The task is to find the biaxial strain in the (0001) plane at which Na3SbSeS3 (R3m) has a volume per atom of 24.97 Å³, within 0.02 Å³. The runs use MACE-MPA-0 in MACE 0.3.16. The calculations can be done at -2.25, -1.5, -0.75 and 0 % and at no other setting.

Start at 0 %. Result: 25.06 Å³. Because stretching a crystal usually gives it more volume and the current value is too high, the next setting to try is -1.5 %. This yields 24.87 Å³.

The last two runs define a straight line. It hits the target near -0.71 %. The run at -0.75 %, the nearest setting, gives 24.96 Å³. The tolerance is met. The search stops here.

The table lists all runs described above, in the order they were made.

```
strain (%)	volume per atom (Å³)
0	25.06
-1.5	24.87
-0.75	24.96
```